The question is which of 14 crystals that contain cobalt has a density of 6.87 g/cm³, within 0.30 g/cm³. The density is calculated with r2SCAN+rVV10 in the unnamed plane-wave code, for one candidate at a time. The table lists each candidate with its mean atomic mass, which is already known.

<table>
<tr><th>candidate</th><th>structure</th><th>mean atomic mass (u)</th></tr>
<tr><td>CoNi2O4</td><td>spinel</td><td>34.3</td></tr>
<tr><td>AlIn2Fe3Co6</td><td>Immm</td><td>64.8</td></tr>
<tr><td>La2ZrCoO6</td><td>Fm-3m</td><td>52.4</td></tr>
<tr><td>Al3CoNiCu</td><td>Cmcm</td><td>43.7</td></tr>
<tr><td>CoNi2Si6</td><td>Immm</td><td>38.3</td></tr>
<tr><td>Al4CoPd4</td><td>Cm</td><td>65.8</td></tr>
<tr><td>MnCo5Pd2</td><td>I4/mmm</td><td>70.3</td></tr>
<tr><td>Al3CoNi2</td><td>P-3m1</td><td>42.9</td></tr>
<tr><td>TiCoSi</td><td>P-62m</td><td>45.0</td></tr>
<tr><td>MnFe3Co2Pt2</td><td>Pmmm</td><td>91.3</td></tr>
<tr><td>TiCoF6</td><td>Fm-3m</td><td>27.6</td></tr>
<tr><td>In3CoNi2</td><td>Cmmm</td><td>86.8</td></tr>
<tr><td>Co2NiRuSi8</td><td>Pmmm</td><td>41.9</td></tr>
<tr><td>CoRu2</td><td>P-62m</td><td>87.0</td></tr>
</table>

The choice is guided by earlier results. For crystals that contain cobalt, those with a higher mean atomic mass mostly show a higher density.

First, CoNi2O4 is calculated. The result is 5.96 g/cm³. Since this is too low, Co2NiRuSi8 is chosen next. Its mean atomic mass, 41.9 u, is higher. It gives 5.30 g/cm³. The result for Co2NiRuSi8 goes the wrong way. The mean atomic mass is therefore not the only factor. The search continues. To raise the value, AlIn2Fe3Co6 (mean atomic mass 64.8 u, so higher) is tried: 8.68 g/cm³. A linear estimate from the last two results places the target near a mean atomic mass of 52.5 u. The closest remaining candidate is La2ZrCoO6 (52.4 u). It gives 6.74 g/cm³. This crystal is the one sought. The search took four runs.